For ZrTiO4 (I4_1md), the pressure is sought at which the lattice parameter a comes to 6.6135 Å, with a tolerance of 0.0060 Å. Each run is a rigid-ion Morse calculation in LAMMPS. Calculations are available only at 0, 3, 6, 9 and 12 GPa.

A first calculation at 0 GPa yields 6.7017 Å. It is known that pressure usually shortens the lattice parameters. Given a result that is too high, the search continued with 3 GPa, which gave 6.6710 Å.

A straight line through the last two runs reaches the target at about 8.6 GPa. The nearest available setting is 9 GPa, which gives 6.6159 Å. This satisfies the tolerance around the target 6.6135 Å, and the search concludes after three runs.